We look for a band gap of 1.918 eV, within 0.100 eV, among 12 crystals that contain arsenic. One crystal is calculated at a time. The method is HSE06@PBE, and the program is GPAW 26.7.0. Geometries were taken from a PBEsol relaxation done beforehand.

Below is the mean atomic mass of each candidate, known before the search.

| candidate | structure | mean atomic mass (u) |
|---|---|---|
| In2AsP | I-42d | 84 |
| Zn2Sn2AsP3 | C2 | 67 |
| BiAsO4 | I4_1/a | 58 |
| Al3In3As2P4 | Cm | 58 |
| Ga4InAs2P3 | Cm | 64 |
| Ga6Sb2As3P | P1 | 76 |
| AlGa3SbAsP2 | Pmm2 | 62 |
| InAgAsCl | I2_12_12_1 | 83 |
| BaAlAsO3F2 | P-62c | 41 |
| Al3SbAs2 | P3m1 | 59 |
| MgZnAsF | P3m1 | 46 |
| Sr2AsBr | R-3m | 83 |

For crystals that contain arsenic, earlier data link mean atomic mass and band gap in opposite directions. A higher mean atomic mass mostly comes with a smaller band gap. The search follows this link. Candidate one is Al3SbAs2. Its calculated band gap is 1.332 eV. This is too low. So a crystal with a lower mean atomic mass is next: MgZnAsF, with 46 u. It gives 1.399 eV. The result is below the target. The next candidate should have a lower mean atomic mass. That is BaAlAsO3F2, at 41 u, which gives 3.468 eV. The search stops with no crystal found. To fit, a crystal would need a mean atomic mass of at least 41 u and at most 46 u. This follows from the results of three runs and from the rule used to pick candidates. No remaining candidate has such a mean atomic mass. The nearest value came from MgZnAsF, which has 1.399 eV.